### Search among elemental crystals for a prescribed Young's modulus

From a set of 12 elemental crystals, a crystal with a Young's modulus of 156 GPa, within 20 GPa, is to be found by successive WC calculations with GPAW 26.7.0.

The following table lists the candidates together with their volume per atom, taken from earlier calculations.

```
candidate,volume per atom (Å³)
Si (P6_3/mmc),20.08
Ir (fcc),14.14
Hf (fcc),21.74
Li (bcc),20.70
Nb (bcc),17.52
Ba (bcc),58.15
Co (fcc),10.54
Ta (bcc),17.80
Rh (fcc),13.72
Sc (fcc),23.57
Li (fcc),20.64
Ru (fcc),13.45
```

The choice of candidates is guided by earlier results for elemental crystals, in which those with a larger volume per atom mostly show a lower Young's modulus.

1. The first candidate, Rh, yields a Young's modulus of 416 GPa.
2. Since this result is too high, a crystal with a larger volume per atom is selected next: Sc, with 23.57 Å³, which gives 64 GPa.
3. A linear estimate from the last two results puts the target near a volume per atom of 21.00 Å³. The nearest remaining candidate, Li (bcc), with 20.70 Å³, yields 12 GPa.
4. For Li (bcc), the deviation from the target increases rather than decreases, which shows that the volume per atom is not all that matters. The search proceeds. A smaller volume per atom is sought next because the value is too low, and Ir, with a volume per atom of 14.14 Å³, gives 590 GPa.
5. The target is estimated at a volume per atom of about 19.07 Å³ by a straight line through the last two points, and Si, with 20.08 Å³, is the closest remaining choice. It gives 150 GPa.

This result is within the tolerance, so this crystal was identified as the one sought.